### A screen of crystals that contain indium for a chosen effective hole mass

Target: an effective hole mass of 3.172 mₑ, within 0.100 mₑ, from a pool of 13 crystals that contain indium. Each run covers one candidate, using mBJ in VASP. The structures had been relaxed beforehand with PBEsol. From earlier calculations, the band gap of every candidate is already known:

```
candidate,structure,band gap (eV)
YSc3InN5,Cm,1.666
Al2InAsP2,I-4m2,2.263
Li2InBiS4,C2/m,2.181
In2Cu2SeS3,C2,0.641
Al3InAs2P2,Pmm2,1.855
Al3InSb2As2,Pm,1.296
RbInSe2,R-3m,2.393
AlInO3,R3c,4.276
YAlInN3,P3m1,2.508
ScAl2InO6,I-42m,3.493
In4SbAs2P,P-42m,0.464
ScAlGaInO6,Cm,4.885
AlGa3In2P6,Cm,2.054
```

For crystals that contain indium, earlier results mostly pair a larger band gap with a larger effective hole mass. Candidates are picked with this in mind.

First up is Al3InAs2P2: 0.350 mₑ. Since the result falls short, the next pick has a larger band gap: ScAlGaInO6 at 4.885 eV, yielding 3.640 mₑ. A linear estimate based on the last two results gives a band gap of about 4.454 eV. Of the remaining crystals, AlInO3 is closest at 4.276 eV, and its result is 3.106 mₑ. Here the search ends, since this is the crystal that was looked for.